Finding the biaxial strain in the (100) plane that gives GeSn (F222) a wanted volume per atom

At which biaxial strain in the (100) plane does the volume per atom of GeSn (F222) reach 22.126 Å³, within 0.040 Å³? To answer this, calculations with PBEsol in the unnamed plane-wave code are run at several settings. Runs can be made at -3.6, -2.4, -1.2 and 0 %, but not at values in between or beyond these.

A first calculation at 0 % returns 22.688 Å³. The result up to this point is too high. It is known that stretching a crystal usually gives it more volume, so the setting has to be shifted accordingly, and with -2.4 % the calculation gives 22.127 Å³. This meets the target of 22.126 Å³ within the tolerance, and so the search is finished.